Runs with r2SCAN in VASP 6.6.1 are used to locate the pressure at which the mean nearest-neighbour distance of In2Cu2TeS3 (C2) equals 2.3628 Å, within 0.0020 Å. Only the following settings are open for runs: 0, 1, 2, 3 and 4 GPa.

The first calculation, at 0 GPa, yields 2.3935 Å. The value is too high. Pressure usually brings the atoms closer together, so the search moves to 1 GPa, which gives 2.3810 Å.

From a linear estimate through the last two points, the target lies at about 2.5 GPa. The nearest setting available is 2 GPa, which gives 2.3694 Å. A linear estimate gives about 2.6 GPa. Run at 3 GPa, nearest possible: 2.3587 Å. 2 GPa and 3 GPa are adjacent settings. The target 2.3628 Å lies between their results, but neither is within tolerance. Closest: 3 GPa, with 2.3587 Å. Linear interpolation between the two reaches the target at about 2.6 GPa.